Finding the pressure that gives InAuTe2 (P-6m2) the wanted volume per atom

Our question is this: which pressure brings the volume per atom of InAuTe2 (P-6m2) to 32.4 Å³, to within 0.1 Å³? To find out, we run calculations with PBE+D4 in CP2K. The available settings are 0, 0.5, 1 and 2 GPa, and runs can only be done at these values.

The calculation at 0 GPa comes first and gives 34.2 Å³. So far the value is too high. Here some physics helps: pressure lowers the volume per atom. Following that, we try 0.5 GPa and get 33.7 Å³.

The linear estimate from the last two runs is about 1.80 GPa. The closest setting we can use is 2 GPa, which gives 31.5 Å³. With a straight line through the two latest results, we expect the target near 1.39 GPa. The nearest setting we have is 1 GPa, and there we get 32.4 Å³. Good, that lies within the tolerance of the target value. The search ends here.

For an overview, the following table collects all the runs in the order they were carried out.

```
pressure (GPa),volume per atom (Å³)
0,34.2
0.5,33.7
2,31.5
1,32.4
```